The question is at which biaxial strain in the (001) plane the maximum zone-centre phonon frequency without LO shift of SiGeO4 (Cmmm) reaches 877 cm⁻¹, within 4 cm⁻¹. We answer it with PET-OMat-S calculations in UPET. The available runs are at -2, -1, 0, +1 and +2 % only.

Starting from 0 %, we obtain 839 cm⁻¹.
Too low, and with a single point the direction is unclear. A second run at -2 % gives 876 cm⁻¹.
That lands within the tolerance around the target 877 cm⁻¹, and we stop.